At which thickness of a film with (111) faces does the band gap of K2S (antifluorite) reach 2.207 eV, to within 0.009 eV? Calculations with PBE in FLEUR answer this. The structures used here were relaxed in advance at the r2SCAN level. Calculations are limited to 4.2, 8.5, 12.7 and 17 Å.

The first run, at 4.2 Å, gives 1.980 eV.

Since the first run sat at the edge of the available settings and its value was too low, the remaining settings all lie on one side. Of these, 8.5 Å is tried next and gives 2.141 eV.

Closer, but not there yet. Going on to 17 Å gives 2.207 eV.

The result is within the tolerance. The search is complete after three runs.